For AlAgS2 (I-42d), we look for the pressure that gives a density of 4.04 g/cm³ (within 0.01 g/cm³). Calculations with PBEsol in GPAW will tell us. Runs are possible at 0, 1, 2 and 3 GPa, and at no other setting.

The first run is at 2 GPa. It gives 4.09 g/cm³.

Physics tells us that pressure raises the density. The value is too high, so we step to 1 GPa. The result is 4.04 g/cm³. That is within the tolerance, so the search ends.